Point defects in crystals that contain antimony screened for a given change in volume per atom

Among 9 point defects in crystals that contain antimony, one with a change in volume per atom of −2.655 %, within 0.090 %, was sought. Each candidate was calculated in turn with rVV10 in the unnamed code.

The table below lists the distance to the site's neighbours of each candidate, taken from earlier calculations.

```
candidate    crystal structure                      defect  mean distance to neighbours (Å)
Bi2Sb2Te5S                  Cm  Pb-doped, cell of 30 atoms                            3.248
GeSb2S4                    R3m  Mg-doped, cell of 28 atoms                            2.684
SnSb2Te4                  R-3m  Bi-doped, cell of 28 atoms                            3.213
AlGe2SbTe5                P3m1  Zn-doped, cell of 36 atoms                            3.167
GeSb2Te4                   R3m  Fe-doped, cell of 28 atoms                            2.877
GaGe2SbTe5                P3m1  Sn-doped, cell of 36 atoms                            3.159
Ge2Sb2Te5                P-3m1  Si-doped, cell of 36 atoms                            3.050
SnSb2Te2Se2                R3m                    12.5% Pb                            3.010
Bi4Sb2Te9                 C2/m  Ge-doped, cell of 30 atoms                            3.110
```

Earlier results for point defects in crystals that contain antimony showed that those with a larger distance to the site's neighbours mostly had a larger change in volume per atom. This guided the choice of candidates. First, Pb-doped Bi2Sb2Te5S was calculated: 0.318 %. Since the value exceeded the target, Fe-doped GeSb2Te4, with its smaller distance to the site's neighbours of 2.877 Å, was taken next, giving −2.718 %. This was the crystal that was sought, and the search stopped after two runs.